Which of 13 crystals that contain indium has an elastic constant C12 of 140.3 GPa, within 5.0 GPa? I worked through them one at a time with MACE-MPA-0+D3(BJ) calculations in MACE 0.3.16. The table below lists the formation energy of every candidate, as known from earlier calculations.

```
candidate            formation energy (eV/atom)
GaIn3Sb4 (P-43m)                          -0.06
GaInO3 (R3c)                              -1.92
ScAl2InO6 (R3)                            -2.98
InP (wurtzite)                            -0.17
In2Tl2CdAs4Se (R3m)                       -0.11
Ga2InBiO6 (R3)                            -1.81
YSc3InN5 (R3m)                            -1.58
Mg2In2Te2S3 (P-3m1)                       -0.85
Al3GaIn2N6 (P31m)                         -0.83
In4As3P (P-43m)                           -0.18
In6SbAs2P3 (P3m1)                         -0.13
AlInCu2O4 (P-3m1)                         -1.65
AlInBi2 (F-43m)                            0.14
```

I chose the next candidate using a trend from earlier results: for crystals that contain indium, a higher formation energy mostly means a lower elastic constant C12.

1. I started with ScAl2InO6, which gives 159.8 GPa.
2. With the value too high, the next candidate is GaInO3, with a higher formation energy (-1.92 eV/atom). It yields 151.4 GPa.
3. A straight line through the last two results puts the target at a formation energy of about -0.52 eV/atom. Of the candidates left, Al3GaIn2N6 comes nearest with -0.83 eV/atom, and it gives 119.5 GPa.
4. Fitting a straight line to the last two results, the target should be at a formation energy of roughly -1.54 eV/atom. The closest remaining candidate is YSc3InN5 (-1.58 eV/atom), which gives 108.6 GPa.
5. That result for YSc3InN5 goes against the trend, so the formation energy alone doesn't decide it. I continued from this point. To bring the value up, Ga2InBiO6 is chosen for its lower formation energy (-1.81 eV/atom). Result: 138.8 GPa.

So this crystal is the answer, after five runs.